We're searching for the biaxial strain in the (10-10) plane that gives ScFe2 (P6_3/mmc) a maximum atomic spin moment of 1.508 μB, plus or minus 0.008 μB, by running PBE in FLEUR at several settings. The structures weren't relaxed again. They had been relaxed with PBEsol before. The set of possible runs is limited to -3, -2, -1 and 0 %.

Starting at 0 %, the result is 1.552 μB. So the opening run was at the edge of the range, and it gave too high a value. There is no room to go further out, which means every remaining candidate is on one side. We take -1 % next and get 1.504 μB. This result is within the tolerance, which ends the search. If we interpolate between the runs, exactly 1.508 μB would come at about -0.92 %.